**Selection of crystals that contain zinc with a given volume per atom**

Using SevenNet-l3i5 in SevenNet, the volume per atom of 10 crystals that contain zinc is calculated one candidate at a time until one lies within 0.600 Å³ of 16.189 Å³.

For all candidates, the mean atomic mass is known in advance:

| candidate | mean atomic mass (u) |
|---|---|
| Zn2SeS (P3m1) | 60.45 |
| ZnBeTe2 (P-4m2) | 82.40 |
| ZnFe2Ru (Heusler) | 69.53 |
| LiZn13 (Fm-3c) | 61.21 |
| LaZnSbO (P4/nmm) | 85.51 |
| MgZn8SnO10 (P-4) | 41.30 |
| Mg2ZnGeO4 (R3m) | 31.33 |
| Mg3ZnO4 (P4/mmm) | 25.29 |
| MgZn2SnO4 (P1) | 42.22 |
| La6ZnPbC2 (P4/mmm) | 113.01 |

Since earlier results for crystals that contain zinc mostly pair a higher mean atomic mass with a larger volume per atom, the candidates are chosen accordingly.

The search begins with La6ZnPbC2. Its volume per atom is 28.698 Å³. This lies above the target. With its lower mean atomic mass of 61.21 u, LiZn13 is calculated next and gives 16.323 Å³. The crystal matches the target value 16.189 Å³ within the tolerance, which ends the search.